This search goes through 12 crystals with the rutile structure looking for a lattice parameter a of 4.44 Å (tolerance 0.04 Å). Each candidate is calculated on its own, using LDA in Quantum ESPRESSO 7.5.

Known mean atomic mass values for the candidates:

```
candidate,mean atomic mass (u)
NbO2,42
HgH2,68
VO2,28
IrO2,75
BeH2,4
MgH2,9
TaO2,71
CaBr2,67
RuSe2,86
HfO2,70
PbO2,80
WO2,72
```

The choice is guided by earlier results for crystals with the rutile structure, where a higher mean atomic mass mostly came with a larger lattice parameter a. NbO2 goes first and gives 4.89 Å. Since the value exceeds the target, the next candidate is MgH2, whose mean atomic mass is lower at 9 u. Its result is 4.43 Å. This one fits 4.44 Å within the tolerance, so the search ends here after two runs.